We look for the pressure that gives CaGa2 (P6_3/mmc) a mean nearest-neighbour distance of 2.767 Å, within 0.003 Å. Each run is a PBE calculation in the unnamed code. Pick the setting from this list: 0, 0.5, 1 and 2 GPa. Other values cannot be run.

The search starts at 0 GPa, with a result of 2.789 Å.

With 0.5 GPa we get 2.781 Å. We chose this setting because the last value was too high and pressure usually brings the atoms closer together.

A straight line through the last two runs reaches the target at about 1.38 GPa. The nearest available setting is 1 GPa. It gives 2.773 Å.

The step helped, but not enough. The next run is further on, at 2 GPa. It gives 2.758 Å.

The closest result is 2.773 Å, from 1 GPa. It is still outside the tolerance. The target 2.767 Å lies between the results for the neighbours 1 GPa and 2 GPa. A straight line between these results crosses the target at about 1.40 GPa.